## Matching a target maximum zone-centre phonon frequency without LO shift across crystals that contain oxygen

The goal is a maximum zone-centre phonon frequency without LO shift of 754.1 cm⁻¹, within 10.0 cm⁻¹, among 12 crystals that contain oxygen. We calculate candidates one by one with PET-MAD-S 1.6 in UPET.

Previous calculations supply the mean nearest-neighbour distance for all candidates. We list them here.

| candidate | mean nearest-neighbour distance (Å) |
|---|---|
| WSiGe4O8 (P2/m) | 1.9050 |
| GaCo2CuO4 (C2/m) | 1.9074 |
| Ba2SrSO6 (Fm-3m) | 2.0037 |
| GeO2 (rutile) | 1.8769 |
| Co2PdPbO4 (P2/m) | 1.9749 |
| MgCdSn2O6 (R3) | 2.0652 |
| MoTeO6 (Cmmm) | 1.8945 |
| Li2VAgO4 (P-6m2) | 1.9154 |
| Sr2WMoO8 (I-4) | 1.9133 |
| Li2SbPO6 (R-3) | 1.7796 |
| LaAlO3 (I4/mcm) | 2.0309 |
| W3MoO12 (I4mm) | 1.8072 |

For crystals that contain oxygen, earlier results link a larger mean nearest-neighbour distance to a lower maximum zone-centre phonon frequency without LO shift in most cases, and we pick candidates accordingly.

1. Our first calculation, for Li2SbPO6, yields 862.5 cm⁻¹.
2. This is too high, so we move to a crystal with a larger mean nearest-neighbour distance: GeO2, with 1.8769 Å. It gives 841.7 cm⁻¹.
3. Too high, so we pick Li2VAgO4, with a larger mean nearest-neighbour distance of 1.9154 Å, and get 791.0 cm⁻¹.
4. The result is too high. Next comes Ba2SrSO6, whose mean nearest-neighbour distance is larger at 2.0037 Å, and it yields 756.5 cm⁻¹.

The search therefore ends with this crystal as the one we are looking for.